**Adjusting biaxial strain in the (0001) plane to reach a target band gap in Ca2AsCl (P3m1)**

For Ca2AsCl (P3m1), the biaxial strain in the (0001) plane is varied until the band gap comes to 1.999 eV within 0.010 eV, with each run calculated by r2SCAN in GPAW 26.7.0. All structures come from an earlier relaxation with PBEsol. The available settings are -1.5, 0, +1.5 and +3 %, and runs at settings in between are not possible.

At 0 %, the first result is 2.106 eV.

Next comes -1.5 %, because the value is too high and one run alone does not tell which way to go. This gives 2.005 eV.

Here the result falls within the tolerance around the target 1.999 eV, and the search ends.